Using PBEsol in VASP 6.6.1, we look for the share of Zr replaced by Nb that brings the shear modulus of ZrB2 (P6/mmm) to 219 GPa, allowing a tolerance of 1 GPa. It should be kept in mind that the calculations were restricted to 0, 33.3, 66.7 and 100 %.

We begin at 33.3 %, where the calculation yields 235 GPa. As the result is too high and the direction of change is not yet known, a second calculation at 100 % follows, giving 220 GPa. The value falls within the tolerance, and the search stops here, having used two runs.